The aim of this search is to find which of 11 crystals that contain cadmium has a volume per atom of 25.2 Å³, within 0.7 Å³. The volume per atom is calculated for one candidate at a time with PBEsol in Quantum ESPRESSO. The known values of mean atomic mass for the candidates are collected in the table below.

| candidate | structure | mean atomic mass (u) |
|---|---|---|
| CdSe2O5 | C2/c | 43.8 |
| MgCd4Te5 | R3m | 111.2 |
| Cd6Te3Se2S | P3m1 | 103.9 |
| Zn2CdAg | Heusler | 87.8 |
| Cd7HgSe8 | P3m1 | 101.2 |
| LiCdAu6 | P4/mmm | 162.6 |
| Ba2CdB6O12 | R-3 | 30.7 |
| CaCdSn | P-62m | 90.4 |
| Cd3SnSe4 | P4/mmm | 96.5 |
| ZnCd2F6 | P-3m1 | 44.9 |
| Cd2SeS | C2 | 84.0 |

Among crystals that contain cadmium, earlier results indicate that a higher mean atomic mass mostly goes with a larger volume per atom. The selection of candidates is guided accordingly.

The first candidate is Ba2CdB6O12, whose volume per atom comes out as 12.1 Å³. The last result is too low, so a crystal with a higher mean atomic mass was taken next: CaCdSn, with a mean atomic mass of 90.4 u. It gave 25.4 Å³. This crystal meets the requirement, and the search is accordingly closed.